This entry searches 12 films that contain indium for one whose surface energy is 0.882 J/m² to within 0.060 J/m². Candidates are calculated one after another with MACE-MPA-0, using MACE 0.3.16. Values of the mean nearest-neighbour distance from earlier calculations are available for all candidates and are shown below.

| candidate | crystal structure | film | mean nearest-neighbour distance (Å) |
|---|---|---|---|
| YInN2(110) | P4/mmm | 4.8 Å | 2.29 |
| In2Ni3Sb2(010) | Cm | 10.2 Å | 2.57 |
| In5BiSb4(100) | Imm2 | 7.0 Å | 2.85 |
| Sc3In2N5(110) | C2/m | 9.1 Å | 2.13 |
| GaInTe2(11-20) | R-3m | 4.3 Å | 2.89 |
| InSb(10-10) | wurtzite | 8.1 Å | 2.82 |
| In2NiCu2Au(11-20) | P3m1 | 8.8 Å | 2.63 |
| Sc4GaIn(11-20) | P-6m2 | 9.9 Å | 2.93 |
| Y2ScInN4(010) | Cm | 8.4 Å | 2.21 |
| AlIn2Sb2P(010) | Imm2 | 4.4 Å | 2.61 |
| InAgGe2O6(11-20) | R-3 | 7.8 Å | 1.89 |
| GaInO3(0001) | R-3 | 14.1 Å | 2.01 |

Earlier results for films that contain indium point to a tendency for the surface energy to be lower when the mean nearest-neighbour distance is larger, and the search makes use of this. The calculation for In5BiSb4(100), the first candidate, yields a surface energy of 0.372 J/m². Since the result lies below the target, the next candidate should have a smaller mean nearest-neighbour distance. The crystal In2Ni3Sb2(010), with 2.57 Å, gives 0.863 J/m². The result lies within the allowed deviation from the target, and this crystal ends the search.